## Target density of states near the Fermi level: a search among crystals of space group P4/mmm that contain oxygen

The question is which of 8 crystals of space group P4/mmm that contain oxygen has a density of states near the Fermi level of 1.2 states/eV per atom, within 0.1 states/eV per atom. We calculate the density of states near the Fermi level one candidate at a time with BEEF-vdW in VASP 6.6.1. Earlier calculations give the following mean nearest-neighbour distance for each candidate.

\begin{tabular}{lr}
\hline
candidate & mean nearest-neighbour distance (Å) \\
\hline
BaNaTa2O6 & 2.1984 \\
Lu2Y2O & 2.6201 \\
BaAl2SnO6 & 2.0394 \\
BaNaNb2O6 & 2.1977 \\
Y2Sc2O & 2.5299 \\
BaNaZr2O6 & 2.2773 \\
BaNaTi2O6 & 2.1517 \\
Zr2Hf2O & 2.4482 \\
\hline
\end{tabular}

For crystals of space group P4/mmm that contain oxygen, earlier results point to a trend: the mean nearest-neighbour distance and the density of states near the Fermi level mostly rise together. So a larger mean nearest-neighbour distance suggests a higher density of states near the Fermi level, and we pick accordingly.

Starting with BaNaNb2O6, we get a density of states near the Fermi level of 0.2 states/eV per atom. Since the value is too low, we try Lu2Y2O, which has a larger mean nearest-neighbour distance of 2.6201 Å. Result: 1.2 states/eV per atom. So this is the one, and the search ends here.